The question is which biaxial strain in the (0001) plane brings the density of GaInSbP (P3m1) to 5.12 g/cm³, within 0.01 g/cm³. Calculations with PBE in CP2K 2026.2 answer it. The available settings are -2.4, -1.2, 0 and +1.2 %. No others can be run.

Run one is at 0 %. It gives 4.93 g/cm³.

The value so far is too low. It is known that stretching a crystal usually lowers its density. This points to −2.4 %. The run there gave 5.12 g/cm³. This matches the target within the tolerance. The search ends here.